A target lattice parameter a for ZnSe (zinc blende) and the share of Se replaced by O that yields it

The lattice parameter a of ZnSe (zinc blende) depends on the share of Se replaced by O. We look for the share of Se replaced by O that gives 4.88 Å, within 0.06 Å. For this we run PBE calculations in Quantum ESPRESSO. Only a fixed set of settings is available. These are 0, 25, 75 and 100 %.

A first run at 100 % gives 4.62 Å. The first run sits at one end of the available settings. Its value is too low. Settings on one side remain to be tried. Next comes 75 %, with a result of 4.89 Å. This result matches 4.88 Å within the tolerance. So the search is complete.